### Tuning the volume per atom of Nb3Co12Mo (P4/mmm) through the biaxial strain in the (001) plane

This search looks for the biaxial strain in the (001) plane that gives Nb3Co12Mo (P4/mmm) a volume per atom of 12.055 Å³, within 0.010 Å³. Each run is a calculation with SevenNet-0 in SevenNet 0.13.0. Runs were possible at a fixed set of values, namely -1, 0, +1 and +2 %.

At +1 %, the first calculation yields 12.127 Å³. The result is too high. Basic physics says that stretching a crystal usually gives it more volume. This makes -1 % the sensible next setting. It returns 11.982 Å³. The last two runs define a straight line. It hits the target at roughly 0.0 %. At 0 %, the nearest setting, the value is 12.056 Å³. This result is close enough to the target of 12.055 Å³. The search is over after three runs.

The runs are gathered in the table that follows. Their order matches the order in which they were made.

| strain (%) | volume per atom (Å³) |
|---|---|
| 1 | 12.127 |
| -1 | 11.982 |
| 0 | 12.056 |